Target: volume per atom of Co6WMo (P-6m2) at 11.69 Å³ ± 0.01 Å³. Variable: strain along [11-20] under uniaxial stress. Method MACE-MPA-0, program MACE. Runs are available only at -2, -1, 0, +1 and +2 %.

First run at -2 % gives 11.46 Å³.

Value so far is too low. Since stretching a crystal usually gives it more volume, the next setting is -1 %, which gives 11.52 Å³.

Estimate by straight line: +1.8 %. Next run at +2 %: 11.69 Å³.

The result is close enough to 11.69 Å³. Search ends.